**BaSrZr2O6 (Amm2): biaxial strain in the (100) plane for a specified band gap**

Task: find the biaxial strain in the (100) plane at which the band gap of BaSrZr2O6 (Amm2) reaches 3.254 eV, within 0.004 eV. Calculations with PBE in VASP answer this. The answer must come from runs at 0, +0.8, +1.6 and +2.4 %, since these are the only settings that can be computed.

The search begins at 0 %, with a result of 3.219 eV. The opening run at the end of the available range fell short of the target. With one side excluded, +0.8 % is tried next. It gives 3.231 eV. The last two runs, joined by a straight line, meet the target at roughly +2.33 %. The next run is at +2.4 %: 3.303 eV. A linear estimate from the last two runs puts the target at about +1.31 %. The run at +1.6 %, the closest setting, gives 3.257 eV. The result lies within the tolerance, and no further runs are needed.